Which biaxial strain in the (001) plane brings the density of GaAs (zinc blende) to 5.073 g/cm³, within 0.010 g/cm³? PBE calculations in GPAW are made at several settings to find out. The available settings are limited to -1.2, 0, +1.2 and +2.4 %.

Starting at 0 % gives a value of 5.006 g/cm³. So far the value was too low. The next setting, -1.2 %, lies on the side indicated by the fact that stretching a crystal usually lowers its density. Its result was 5.075 g/cm³. The value is close enough to the target, so no further run is needed. The search took two runs. Interpolating between the runs places exactly 5.073 g/cm³ at about -1.17 %.